Here 10 films with (010) faces that contain oxygen are searched for an ionisation energy of 4.51 eV, within 0.10 eV, with one candidate at a time calculated by WC in SIESTA. Prior to the calculations, PBE was used to relax the crystal structures.

Listed below is the band gap of each candidate, taken from earlier calculations.

| candidate | crystal structure | film | band gap (eV) |
|---|---|---|---|
| ZrHfO4(010) | Cmmm | 10.4 Å | 2.758 |
| HfTiO4(010) | P2_1/m | 5.5 Å | 3.559 |
| SiGeO4(010) | Pc | 14.3 Å | 2.892 |
| Mg2ZnCdO4(010) | Cm | 8.4 Å | 1.634 |
| Ge2N2O(010) | Cmc2_1 | 11.7 Å | 1.599 |
| Mg2ZnO3(010) | Immm | 8.6 Å | 2.583 |
| AlInCu2O4(010) | C2/m | 4.6 Å | 0.430 |
| Bi4PClO4(010) | C2/m | 7.8 Å | 1.002 |
| NaCuO2(010) | C2/m | 8.3 Å | 0.487 |
| ZrGeO4(010) | P2_1/m | 7.4 Å | 3.193 |

For films with (010) faces that contain oxygen, earlier results indicate that the ionisation energy is mostly higher where the band gap is larger. The search uses this as a guide. Calculated first, Mg2ZnCdO4(010) gives 5.46 eV. Since the result is too high, the next candidate has a smaller band gap. This is NaCuO2(010), at 0.487 eV, and it gives 4.02 eV. On a straight line through the two latest results, the target lies near a band gap of 0.877 eV. Among the remaining candidates, Bi4PClO4(010) (1.002 eV) is closest and yields 4.48 eV. Since this is within the tolerance of the target value, this crystal is the one that was looked for, found after three runs.